Dependence of the lattice parameter a of AlGaCu6 (Pmm2) on pressure

The question addressed here is at which pressure the lattice parameter a of AlGaCu6 (Pmm2) comes to 4.079 Å within 0.005 Å. Calculations with PBEsol in VASP 6.6.1 provide the answer. Runs can be carried out at 0, 5, 10 and 15 GPa, and at no other setting.

The search begins at 0 GPa, where the result is 4.184 Å. Physical reasoning fixes the next step. The present value is too high, and pressure usually shortens the lattice parameters, so the search continues with 5 GPa, giving 4.143 Å. By a linear estimate through the last two points, the target lies at about 12.8 GPa. The next run therefore uses 15 GPa and gives 4.076 Å. This value lies within the tolerance of the target, so the search stops here.